Which of 10 crystals that contain lead has a formation energy of -0.656 eV/atom, within 0.080 eV/atom? The formation energy is calculated with PBE+U in VASP, one candidate at a time. Earlier calculations give the volume per atom for every candidate, as listed below.

| candidate | volume per atom (Å³) |
|---|---|
| EuPdPb (Pnma) | 26.1 |
| LaV2PbO6 (Cmmm) | 12.4 |
| Mn2PbSb3O8 (Ama2) | 16.9 |
| V2MnPb3O9 (Cmcm) | 13.8 |
| Rb3Mn2PbF9 (P4/mmm) | 18.6 |
| NiPbAsO4 (P-1) | 17.6 |
| CoGe2PbO7 (Cmcm) | 14.7 |
| Ba4EuGa5Pb (Amm2) | 30.9 |
| VPb3O4F (I4/mcm) | 16.0 |
| V4Pb4O13 (P1) | 13.2 |

Earlier data on crystals that contain lead show a tendency that helps here. Those with a larger volume per atom mostly also have a higher formation energy, and the next candidate is chosen accordingly.

1. First calculated is Mn2PbSb3O8, and the result is -1.825 eV/atom.
2. Since the result lies below the target, we turn to a crystal with a larger volume per atom. This is EuPdPb, at 26.1 Å³, and it gives -0.604 eV/atom.

This crystal is the one that was looked for, so the search ends here.